### Biaxial strain in the (11-20) plane as a control on the density of Mg2ZnCdO4 (P3m1)

Using PBEsol in the unnamed code, the biaxial strain in the (11-20) plane is varied until the density of Mg2ZnCdO4 (P3m1) lies within 0.01 g/cm³ of 4.73 g/cm³. Runs are possible at -2, -1, 0, +1 and +2 % only, so the answer has to be one of these settings.

The search begins at 0 %, with a result of 4.69 g/cm³.

With the value too low, the choice of the next setting follows from the fact that stretching a crystal usually lowers its density. It is -1 %, with a result of 4.73 g/cm³.

Here the target of 4.73 g/cm³ is met within the tolerance, after two runs in total.